This section finds the biaxial strain in the (0001) plane giving ZnHg7Te5Se3 (R3m) a density of 7.639 g/cm³, within 0.010 g/cm³, using PET-OMAD-S calculations in UPET 0.3.1. Calculations are available only at 0, +0.75, +1.5 and +2.25 %.

Run 1: +1.5 %, result 7.570 g/cm³. 0 % is chosen next. The value so far is too low, and stretching a crystal usually lowers its density. The run with 0 % gives 7.701 g/cm³. The last two runs, joined by a straight line, give an estimate of +0.71 %. At +0.75 %, the nearest setting available, the result is 7.635 g/cm³. This is within the tolerance, and the search ends.